Which of 10 crystals of space group R-3m reaches a minimum direct gap of 2.6 eV, within 0.2 eV? PBE calculations in SIESTA 5.4.2 test one candidate at a time.

The formation energy of every candidate is known from earlier calculations and listed below.

```json
[
  {"candidate": "GeSnTe2", "formation energy (eV/atom)": -0.196},
  {"candidate": "YIn4N5", "formation energy (eV/atom)": -0.264},
  {"candidate": "MgCdSe2", "formation energy (eV/atom)": -0.894},
  {"candidate": "SiGe", "formation energy (eV/atom)": 0.025},
  {"candidate": "YAl4N5", "formation energy (eV/atom)": -1.310},
  {"candidate": "MgSiN2", "formation energy (eV/atom)": -1.049},
  {"candidate": "SrCaF4", "formation energy (eV/atom)": -4.061},
  {"candidate": "YGa4N5", "formation energy (eV/atom)": -0.407},
  {"candidate": "Sc4InN5", "formation energy (eV/atom)": -1.676},
  {"candidate": "GaAl3N4", "formation energy (eV/atom)": -1.057}
]
```

Earlier results for crystals of space group R-3m show that a higher formation energy mostly goes with a smaller minimum direct gap, which guides the choice.

The first candidate, MgCdSe2, gives 0.9 eV. Since the result falls short of the target, the next candidate is chosen with a lower formation energy. This is Sc4InN5, with a formation energy of -1.676 eV/atom, and its calculation yields 1.4 eV. To go up, the next choice is SrCaF4, whose formation energy of -4.061 eV/atom is lower. It gives 7.0 eV. Search closed without a match. The results so far and the search rule place the wanted crystal at a formation energy between -4.061 eV/atom and -1.676 eV/atom, but none of the untried candidates falls in that range. The closest result was that of Sc4InN5, at 1.4 eV.